# Matching a chosen bulk modulus within crystals that contain platinum

A bulk modulus of 204.1 GPa, to within 5.0 GPa, is wanted from among 9 crystals that contain platinum. The bulk modulus is worked out in the unnamed code with PBEsol, one crystal at a time.

The table lists the formation energy for each candidate, taken from earlier calculations.

| candidate | structure | formation energy (eV/atom) |
|---|---|---|
| Ti4NiPt3Ge4 | P-43m | −0.8464 |
| Sc4GaPt3 | R-3m | −1.0741 |
| Ta8NiPt3 | P422 | −0.3853 |
| Co2NiPt5 | I4/mmm | −0.0518 |
| Sc4Pd3PtSb4 | P-43m | −1.1013 |
| Pt4W | I4/m | −0.2926 |
| PtSe2 | Pa-3 | −0.2417 |
| Ti4PdPt3Ge4 | P-43m | −0.8393 |
| Al3NiPtIr | P4mm | −0.8417 |

Earlier results suggest a rule for crystals that contain platinum. Those with a higher formation energy mostly show a higher bulk modulus, and the next candidate is picked accordingly.

For Pt4W, the first candidate, the bulk modulus is 308.3 GPa. Since the value is too high, Ti4NiPt3Ge4 is chosen for its lower formation energy of −0.8464 eV/atom. Its result is 164.8 GPa. That is too low, so next comes a crystal with a higher formation energy: Al3NiPtIr, at −0.8417 eV/atom. It gives 205.7 GPa. This is the crystal in question, and the search ends.